## Searching crystals that contain antimony for a chosen band gap

Among 10 crystals that contain antimony, find one with a band gap of 1.57 eV to within 0.05 eV. Each candidate needs its own PBEsol+D3 calculation in GPAW 26.7.0. Before these calculations, each crystal structure had been relaxed with PBE+D3(BJ). We start from the mean atomic mass, which is known for all candidates:

```
candidate	structure	mean atomic mass (u)
CuSbPCl	P3m1	62.9
Sb2Se3	Pnma	96.1
SbI3ClF7	P1	55.9
BiSbTeSe2	C2/m	123.3
GaSbTe3	R3m	114.9
Sb2SeSI2	Pmn2_1	101.4
Sb8Se3S	P3m1	103.6
Sb4Se3S3	Pmc2_1	82.0
SbI3Cl8	P-1	65.5
Bi4Sb4Te5Se7	P2/m	125.7
```

We use a rule from earlier results for crystals that contain antimony. A higher mean atomic mass usually comes with a smaller band gap. This guides the choice.

Sb4Se3S3 comes first. Its band gap is 0.79 eV.

The result is below the target. We move to SbI3ClF7, with a lower mean atomic mass of 55.9 u. Its result is 1.54 eV.

This is the crystal we were looking for.